Finding the share of Zr replaced by Hf at which ZrN (rock salt) reaches a target lattice parameter a

For ZrN (rock salt), where does the lattice parameter a hit 4.5305 Å, to within 0.0040 Å, as we vary the share of Zr replaced by Hf? We find out with revTPSS in VASP. Keep in mind, though, that runs are possible at 0, 25, 50, 75 and 100 % and nowhere in between.

The first run is at 25 %, and it comes out at 4.5653 Å. That's above the target. Since one run can't tell us the direction, we add a run at 50 %, which gives 4.5474 Å. Following a straight line through the last two results lands us near 74 %. Running at the closest setting, 75 %, we get 4.5295 Å. That result is within the tolerance, and the search ends.